We calculate the electronic permittivity of 11 crystals of space group Cm one by one with PBEsol in VASP 6.6.1 until one reaches 9.326 within 0.300.

The following table shows the band gap of each candidate, taken from earlier calculations.

```
candidate,band gap (eV)
Ga3B3As2N4,1.55
Y2HfTiO7,4.22
TiSiN2O,2.06
Al4As3P,1.61
MgSiO3,1.59
GaBAsN,0.96
Be3CdTe4,1.65
CaCu2SiSeS3,1.44
LuGaO3,2.65
MgZn2Al3Sb3Te3,1.38
La2ScAlO6,3.10
```

Earlier results establish a rule that holds for crystals of space group Cm: as the band gap rises, the electronic permittivity mostly falls. This rule steers the search.

For the first candidate, MgZn2Al3Sb3Te3, the calculation yields 9.883.

To bring the result down, we take a crystal with a larger band gap, namely Ga3B3As2N4 at 1.55 eV. Its result is 9.229.

The result matches the target within the tolerance, which identifies this crystal as the one sought.